The aim of this part of the work was to locate the pressure for which the Fermi velocity of TiRu (CsCl type) equals 7.019 ×10⁵ m/s within a tolerance of 0.010 ×10⁵ m/s. The calculations were carried out with PBEsol in ABINIT 10.8.3. Since runs are possible only at 0, 2, 4 and 6 GPa, the answer is restricted to these values.

We began at 0 GPa, where the calculation yields 6.880 ×10⁵ m/s. With the first run at the edge of the range giving too low a value, the search could continue in one direction only, and the run at 2 GPa then gave 6.949 ×10⁵ m/s. Drawing a straight line through the last two points suggests that the target is reached at roughly 4.0 GPa. At the nearest available setting, 4 GPa, the calculation yields 7.015 ×10⁵ m/s. This value lies within the tolerance, so the search was complete after three runs.